### A search over iridium-doped crystals for a chosen value of change in volume per atom

Our task is to find, among 11 iridium-doped crystals, a crystal whose change in volume per atom is -0.86 %, within 0.08 %. Each candidate is calculated in turn with PBE, using the unnamed plane-wave code.

Earlier calculations give the following values of distance to the site's neighbours for the candidates.

| candidate | crystal structure | defect | mean distance to neighbours (Å) |
|---|---|---|---|
| PdTe2 | Pa-3 | Ir-doped, cell of 24 atoms | 2.6858 |
| Al3CoNiPt | C2/m | Ir-doped, cell of 24 atoms | 2.7350 |
| Fe3Co5Pt2 | P4/mmm | Ir-doped, cell of 40 atoms | 2.5270 |
| AlRh | CsCl type | Ir-doped, cell of 32 atoms | 2.6034 |
| TaRuSb | half-Heusler | Ir-doped, cell of 24 atoms | 2.7046 |
| GaHg2PtPb2 | R-3m | Ir-doped, cell of 24 atoms | 2.8858 |
| CoNiCu2 | Cm | Ir-doped, cell of 24 atoms | 2.5640 |
| Os | hcp | Ir-doped, cell of 36 atoms | 2.7316 |
| CoNiPt | P3m1 | Ir-doped, cell of 27 atoms | 2.6479 |
| MnFe6Co | P4/mmm | Ir-doped, cell of 32 atoms | 2.5236 |
| Cu3Pt | Cu3Au type | Ir-doped, cell of 32 atoms | 2.6204 |

Among iridium-doped crystals, a larger distance to the site's neighbours has mostly gone together with a smaller change in volume per atom in earlier results, and this guides our choice.

First we calculate Ir-doped CoNiCu2 and find 1.64 %. Too high, then, and so the next candidate should have a larger distance to the site's neighbours. We take Ir-doped GaHg2PtPb2 (2.8858 Å) and find -0.85 %. This value is within the tolerance, so this crystal is the one we wanted.